### The surface energy of films with (11-20) faces: a screening study

We search 12 films with (11-20) faces for a crystal whose surface energy is 0.529 J/m² to within 0.050 J/m². Each candidate is calculated separately with PBE, using VASP 6.6.1.

From earlier calculations we already know the mean nearest-neighbour distance of every candidate, as the following table shows.

| candidate | crystal structure | film | mean nearest-neighbour distance (Å) |
|---|---|---|---|
| FeNi(11-20) | WC type | 8.8 Å | 2.454 |
| Al3B2As3P2(11-20) | R3m | 3.7 Å | 2.116 |
| NaCoO2(11-20) | R-3m | 4.4 Å | 1.976 |
| Cd3SeS2(11-20) | P3m1 | 6.4 Å | 2.534 |
| InPb(11-20) | R-3m | 14.0 Å | 3.320 |
| AlInCdO4(11-20) | R3m | 5.0 Å | 1.958 |
| Zn5Se2S3(11-20) | R3m | 7.9 Å | 2.327 |
| GaInSb2(11-20) | P3m1 | 6.8 Å | 2.729 |
| InCuO2(11-20) | R3m | 5.2 Å | 1.958 |
| RbLaCl4(11-20) | R-3m | 7.6 Å | 2.879 |
| ZnCdTeSe(11-20) | P3m1 | 4.4 Å | 2.509 |
| CoAgAs2(11-20) | P-3m1 | 3.8 Å | 2.374 |

Earlier results for films with (11-20) faces show that those with a larger mean nearest-neighbour distance mostly have a lower surface energy, and we use this to guide the choice.

The search begins with Cd3SeS2(11-20), for which the surface energy is 0.336 J/m².

Because the last result is too low, the next choice is CoAgAs2(11-20), a crystal with a smaller mean nearest-neighbour distance (2.374 Å). It gives 0.509 J/m².

The result is within the tolerance, so this is the crystal we were looking for.